**Crystals of space group I4_1/a: crystal with a given minimum optical phonon frequency**

Task: among 12 crystals of space group I4_1/a, find one with a minimum optical phonon frequency of 173 cm⁻¹ (tolerance 4 cm⁻¹). Method: PBEsol, in the unnamed code, one candidate per run.

For each candidate, the mean nearest-neighbour distance is already available from earlier calculations:

```
candidate	mean nearest-neighbour distance (Å)
HfGeS4	2.319
LaNbO4	1.969
LuVO4	1.819
SrMoO4	1.906
NbBiO4	1.964
ScNbO4	1.929
ZrHfO4	2.064
ZrGeO4	1.840
BaWO4	1.942
ScVO4	1.803
WPbS4	2.322
YNbO4	1.948
```

The choice is guided by earlier results for crystals of space group I4_1/a, in which those with a larger mean nearest-neighbour distance mostly have a lower minimum optical phonon frequency.

1. Run 1, HfGeS4: 83 cm⁻¹.
2. Too low. Next candidate, smaller in mean nearest-neighbour distance: ScNbO4 (1.929 Å), with 104 cm⁻¹.
3. Below the target, so the choice moves to a smaller mean nearest-neighbour distance. ScVO4 (1.803 Å) gives 174 cm⁻¹.

The target is 173 cm⁻¹, and this crystal meets it. Total: three runs.